### Which of the crystals of two elements has the target bulk modulus?

Using SOGGA in VASP 6.6.1, we go through 10 crystals of two elements one by one, looking for a bulk modulus of 85.56 GPa within 6.00 GPa.

Below is the volume per atom of each candidate, as found in earlier calculations.

```
candidate  structure  volume per atom (Å³)
PtPb2       fluorite                 24.77
Nb3W           Fm-3m                 16.80
InAs       rock salt                 22.24
ZrSe       NiAs type                 19.07
HfSe       NiAs type                 18.42
Nb3Mo          Fm-3m                 16.69
NiSe       NiAs type                 14.53
InP        rock salt                 20.02
HgS         wurtzite                 25.19
HgSe        wurtzite                 28.66
```

Among crystals of two elements, a larger volume per atom has mostly gone with a lower bulk modulus in earlier results. We use that to guide the choice.

The search begins with HgSe. Its bulk modulus is 52.79 GPa.

That is too low, so a crystal with a smaller volume per atom is next: HgS, whose volume per atom is 25.19 Å³. It gives 61.73 GPa.

A straight line through the last two results puts the target at a volume per atom of about 15.94 Å³. Of the candidates left, Nb3Mo comes nearest (16.69 Å³), and it gives 210.39 GPa.

A linear estimate based on the last two results gives a volume per atom of roughly 23.83 Å³. Among those left, PtPb2 is closest at 24.77 Å³. Its result is 87.88 GPa.

With that, the crystal we were after is found, after four runs.